**Search over strain along [001] under uniaxial stress for the target density of Ta2NbTe4Se2 (Cm)**

The aim here is to find the strain along [001] under uniaxial stress at which Ta2NbTe4Se2 (Cm) has a density of 8.72 g/cm³, to within 0.01 g/cm³. The runs were done with PBE+D3(BJ) in VASP. Calculations are available only at the following settings: -1.5, -0.75, 0, +0.75 and +1.5 %.

The first run, at 0 %, gives 8.75 g/cm³.

The value so far is too high. Since stretching a crystal usually lowers its density, the next setting to try is +0.75 %, which gives 8.72 g/cm³. This is within the tolerance of the target, so the search stops here after two runs.